**Target minimum direct gap of SnSiO4 (Cmmm): scan over biaxial strain in the (001) plane**

We searched for the biaxial strain in the (001) plane that brought the minimum direct gap of SnSiO4 (Cmmm) to 3.126 eV, within 0.030 eV, using SCAN calculations in VASP 6.6.1. Runs could be carried out only at -3, -2, -1 and 0 %.

A first run was made at 0 %. It gave 2.948 eV. The opening run sat at one end of the range of settings, and its result was too low. That left settings on one side only, and the run at -1 % that followed gave 3.131 eV. This met the requirement, and no further runs were made. From interpolation between the runs, the setting for exactly 3.126 eV was estimated at about -0.97 %.